**Searching crystals that contain nitrogen for a target mean nearest-neighbour distance**

We search 12 crystals that contain nitrogen for a mean nearest-neighbour distance of 1.984 Å within 0.030 Å, calculating each candidate separately with rVV10 in the unnamed code. The mean atomic mass is available in advance for every candidate and appears in the table below.

| candidate | structure | mean atomic mass (u) |
|---|---|---|
| Cd3BN3 | P4/mmm | 56 |
| ScB2N3 | Amm2 | 18 |
| H4SeCN2 | P2_1/c | 15 |
| GaB3Sb2N2 | Pmm2 | 47 |
| CuH12C4I2N20 | P4nc | 17 |
| GaB3As2N2 | Pmm2 | 35 |
| FeSn2C6N6 | P-3 | 30 |
| Ge4NClF4 | Cm | 42 |
| PtH12C12N2Cl4 | P-1 | 17 |
| MnBN2 | P-6m2 | 23 |
| AlBPN | Amm2 | 21 |
| TaNbCN | Pmm2 | 75 |

In earlier results, crystals that contain nitrogen whose mean atomic mass is higher mostly show a mean nearest-neighbour distance that is larger. The choice of candidates relies on this.

We start with MnBN2, whose mean nearest-neighbour distance comes out as 1.638 Å. Too low, so we choose Ge4NClF4, whose mean atomic mass is higher at 42 u. Its result is 1.997 Å. With this result inside the tolerance, the search is complete.